## Which of the crystals of the WC type has the wanted Fermi velocity

The target is a Fermi velocity of 4.780 ×10⁵ m/s, with a tolerance of 0.090 ×10⁵ m/s. The candidates are 8 crystals of the WC type. The Fermi velocity comes from PBEsol calculations in CP2K, one crystal at a time. The volumes per atom of the candidates come from earlier calculations. They are as follows.

<table>
<tr><th>candidate</th><th>volume per atom (Å³)</th></tr>
<tr><td>WS</td><td>14.102</td></tr>
<tr><td>HfAl</td><td>19.281</td></tr>
<tr><td>RhRu</td><td>13.592</td></tr>
<tr><td>MoP</td><td>14.291</td></tr>
<tr><td>YNb</td><td>22.715</td></tr>
<tr><td>MoC</td><td>10.289</td></tr>
<tr><td>HfGa</td><td>19.001</td></tr>
<tr><td>NbAl</td><td>17.038</td></tr>
</table>

Earlier results for crystals of the WC type show that a larger volume per atom mostly goes with a lower Fermi velocity. This guides the choice of candidates. The first candidate is MoP. Its Fermi velocity comes out at 6.417 ×10⁵ m/s. This is too high. A crystal with a larger volume per atom is next: HfAl, with 19.281 Å³. It gives 3.752 ×10⁵ m/s. Linear estimate from the last two results: volume per atom of about 17.356 Å³. Nearest remaining candidate: NbAl, at 17.038 Å³. Result: 4.852 ×10⁵ m/s. The crystal meets the target. No further candidates are needed.